The task is to find which of 12 crystals that contain aluminium has a bulk modulus of 83.80 GPa, within 9.00 GPa. The bulk modulus is calculated for one candidate at a time with r2SCAN+rVV10 in VASP 6.6.1. Values of volume per atom for the candidates, as obtained in earlier calculations, are collected below.

| candidate | structure | volume per atom (Å³) |
|---|---|---|
| Lu2MgAl | Heusler | 22.839 |
| Al3Ir | P-6m2 | 15.029 |
| InAlSb2 | P-4m2 | 31.887 |
| AlRu2W | Heusler | 14.079 |
| YAlIn2N4 | P2/m | 12.123 |
| Al4Se3S | P3m1 | 24.183 |
| Al3As2P | I-4m2 | 21.916 |
| Al2In2AsP3 | Pm | 23.409 |
| Al3Ir | Cu3Au type | 14.142 |
| AlRu2Mo | Heusler | 13.998 |
| Al2Ru | antifluorite | 16.357 |
| Al2In2SbP3 | Pm | 24.881 |

For crystals that contain aluminium, earlier results indicate that the bulk modulus is mostly lower where the volume per atom is larger. This trend is used to select the next candidate.

YAlIn2N4 is calculated first. Its bulk modulus is 176.59 GPa.

The result is too high. The next candidate therefore has a larger volume per atom: Al2Ru, at 16.357 Å³, which gives 138.32 GPa.

The last two results, taken on a straight line, reach the target at a volume per atom of approximately 22.389 Å³. The candidate closest to this value is Lu2MgAl (22.839 Å³), for which the result is 63.54 GPa.

Joining the two latest results by a straight line gives a volume per atom of roughly 21.083 Å³ for the target. Among those left, Al3As2P, with 21.916 Å³, lies nearest. Its result is 82.70 GPa.

The result agrees with the target of 83.80 GPa within the tolerance, and this crystal is therefore the one that was sought.